# Searching crystals of space group P3m1 for a target effective hole mass

The question here is which of 15 crystals of space group P3m1 has an effective hole mass of 0.36 mₑ, within 0.03 mₑ, with the effective hole mass calculated for one candidate at a time at the vdW-DF-cx level in SIESTA.

The minimum direct gap of each candidate is known from earlier calculations and is listed in the following table.

| candidate | minimum direct gap (eV) |
|---|---|
| Zn6Se5S | 1.41 |
| MgZn3Te4 | 1.32 |
| Al3SbAs2 | 0.73 |
| Mg2ZnCdO4 | 0.80 |
| ScGe2SbTe5 | 0.38 |
| MgZn3Se4 | 1.51 |
| Ga4TeSe3 | 0.48 |
| Mo2SeS3 | 1.36 |
| MgZnSe2 | 1.75 |
| Ba3SiSe | 0.50 |
| Ga6In2Te3Se5 | 0.30 |
| ZnSiN2 | 0.74 |
| GaIn3Se3S | 0.33 |
| MgZn3S4 | 2.34 |
| Hf3Se2S4 | 1.32 |

For crystals of space group P3m1, earlier results show that the minimum direct gap and the effective hole mass mostly rise together, with a larger minimum direct gap usually coinciding with a larger effective hole mass, and the search made use of this.

Calculated first, MgZn3S4 has an effective hole mass of 0.49 mₑ. The value lies above the target, which points to a candidate whose minimum direct gap is smaller. For MgZnSe2, with 1.75 eV, the result is 0.37 mₑ. This value matches the target of 0.36 mₑ within the tolerance, so this crystal is the one sought.